Target volume per atom for Ta3WN4 (Imm2): search over biaxial strain in the (010) plane

At which biaxial strain in the (010) plane does the volume per atom of Ta3WN4 (Imm2) come to 10.20 Å³, within 0.03 Å³? Calculations with PBEsol in VASP 6.6.1 are used to answer this. Calculations are available only at the following settings: -2, -1, 0, +1 and +2 %.

Starting at 0 %, the calculation returns 10.50 Å³. It is known that stretching a crystal usually gives it more volume. As the value was too high, the search moved to -1 %, and the result was 10.34 Å³. The linear estimate from the last two runs is about -1.9 %. The run is made at -2 %, the nearest available setting, and gives 10.19 Å³. This meets the target within the tolerance. In total, three runs were needed.